# Finding the biaxial strain in the (100) plane that sets the mean nearest-neighbour distance of ZrTiN2 (P4/mmm)

For ZrTiN2 (P4/mmm) we seek the biaxial strain in the (100) plane that brings its mean nearest-neighbour distance to 2.238 Å, allowing a tolerance of 0.001 Å. The calculations are run with PBE in VASP. It should be borne in mind that the computations are limited to 0, +0.75, +1.5 and +2.25 %.

We begin at 0 % and obtain 2.219 Å. It is known that stretching a crystal usually moves its atoms apart. With the present result too low, that points us towards +0.75 %, and the calculation there gives 2.232 Å. Not far enough yet, although the direction is right. A run further on, at +1.5 %, returns 2.235 Å. The straight line through the last pair of points crosses the target at about +2.25 %, so the next run is at +2.25 %, the nearest setting. It yields 2.238 Å. This is within the tolerance, so the search stops here.